NaH (CsCl type): reaching a set pressure by adjusting volume per atom

This part concerns NaH (CsCl type). Using r2SCAN calculations in the unnamed plane-wave code, I search for the volume per atom at which its pressure is 0.4 GPa, give or take 0.2 GPa. For this question I am limited to the settings 11.851, 12.387, 12.608 and 13.364 Å³, and I cannot place runs between them.

I started at 12.608 Å³, which gives 0.0 GPa. The value so far was too low. Since a smaller volume means a higher pressure, I moved to 12.387 Å³, on the side this points to, and obtained 0.5 GPa. This is within the tolerance, so I stopped the search after two runs.